## Finding the strain along [1-100] under uniaxial stress that gives AlGa5As6 (P3m1) a chosen mean nearest-neighbour distance

Our question: at what strain along [1-100] under uniaxial stress does the mean nearest-neighbour distance of AlGa5As6 (P3m1) reach 2.4430 Å, within 0.0020 Å? We answer it with PET-OMAD-S calculations in UPET. We can only run the calculation at a fixed set of settings. These are -1.6, -0.8, 0, +0.8 and +1.6 %.

Run one, at 0 %, gives 2.4527 Å.
We are too high at the moment. Recall that stretching a crystal usually moves its atoms apart. This points us to −0.8 %, which gives 2.4464 Å.
A linear estimate gives about −1.23 %. We pick −1.6 %, the closest available setting. The run gives 2.4389 Å.
No setting reaches the target. The target of 2.4430 Å lies between the results for −1.6 % and −0.8 %, which are neighbours, but neither is within the tolerance. The closest is −0.8 %, with 2.4464 Å. A straight line between the two results reaches the target at about −1.16 %.